Goal: the biaxial strain in the (0001) plane at which the band gap of ZrHfSe2S2 (P3m1) reaches 0.453 eV, within 0.020 eV. Calculations with PBE+D3(BJ) in VASP answer this. Only the settings -1.2, 0, +1.2 and +2.4 % are available for runs.

The first result, at -1.2 %, is 0.259 eV. Result of the first run: too low, at the end of the range of settings. The search therefore continues on the one remaining side, with +1.2 %, which gives 0.517 eV. Between -1.2 % and +1.2 % lies the target, so we run at 0 %. It gives 0.446 eV. The result meets the target of 0.453 eV within tolerance, and the search is complete.